Search for the share of Y replaced by Ga that brings the density of Y2O3 (R-3c) to 6.185 g/cm³, within 0.060 g/cm³, using PBE calculations in the unnamed plane-wave code. The available settings are 0, 25, 50, 75 and 100 %. No runs are possible between or beyond them.

Starting at 50 % gives 5.849 g/cm³.

Since the value is too low and one run cannot show the trend, a run at 75 % follows. It gives 5.907 g/cm³.

Moving on in the same direction to 100 %, since the last step fell short, gives 6.188 g/cm³.

This is close enough to 6.185 g/cm³, so the search ends here, after three runs.